## Searching crystals that contain barium for a wanted formation energy

Here the candidates are 8 crystals that contain barium, and the target is a formation energy of -3.2766 eV/atom within 0.0500 eV/atom. We compute it with MACE-MPA-0 in MACE 0.3.16 for one crystal at a time.

From earlier calculations we have the following values of volume per atom for the candidates.

| candidate | structure | volume per atom (Å³) |
|---|---|---|
| BaBiO3 | R-3 | 17.19 |
| Ba3HfTi2O9 | Pmm2 | 13.95 |
| Ba2ZrTaO6 | P4/mmm | 14.77 |
| Ba4CaZr5O15 | Cmmm | 15.21 |
| Ba2HfRuO6 | Fm-3m | 14.09 |
| Ba2NaLiPd2H6 | P-3m1 | 15.51 |
| Ba2SrTi3O9 | Pmm2 | 13.05 |
| Ba2ScNbO6 | P4/mmm | 14.57 |

For crystals that contain barium, earlier results suggest a simple rule: a larger volume per atom usually means a higher formation energy. We let this rule steer the search. We start with Ba2HfRuO6 and obtain -2.7162 eV/atom. The value exceeds the target, so Ba2SrTi3O9, with a smaller volume per atom of 13.05 Å³, comes next and gives -3.2501 eV/atom. This is the crystal that meets the target of -3.2766 eV/atom, so the search is complete.